Which of 9 crystals of two elements has a mean nearest-neighbour distance of 2.490 Å, within 0.040 Å? The mean nearest-neighbour distance is calculated for one candidate at a time. The calculations use PET-OMAD-S in UPET.

The table lists the mean atomic mass of each candidate. These values are already known.

| candidate | mean atomic mass (u) |
|---|---|
| NaN3 (R-3m) | 16.3 |
| LuB6 (Pm-3m) | 34.3 |
| BiAs (C2/m) | 142.0 |
| HfSi (rock salt) | 103.3 |
| Ta5P6 (P6_3/mcm) | 99.1 |
| Bi2O3 (P-3m1) | 93.2 |
| Ca2Ge (antifluorite) | 50.9 |
| Sc2C (P-3m1) | 34.0 |
| Si5C (P2/m) | 25.4 |

Among crystals of two elements, a higher mean atomic mass mostly goes with a larger mean nearest-neighbour distance. Earlier results show this. We use it to pick the next candidate.

The first calculation is for LuB6. It gives a mean nearest-neighbour distance of 1.810 Å.

The value is too low. The next crystal, Ta5P6, has a higher mean atomic mass: 99.1 u. It gives 2.489 Å.

The search ends here. This crystal is the one sought.